Runs with PBEsol in VASP determine at which biaxial strain in the (100) plane the density of InCuPI (I2_12_12_1) equals 5.250 g/cm³, within 0.010 g/cm³. For this question, the workflow performs runs at -3, -1.5, 0, +1.5 and +3 % and at no intermediate setting.

The search begins at 0 %, with a result of 5.307 g/cm³. The value so far is too high. Since stretching a crystal usually lowers its density, the search moves to +1.5 %, which gives 5.253 g/cm³. The target of 5.250 g/cm³ is met within the tolerance, so no further run is needed.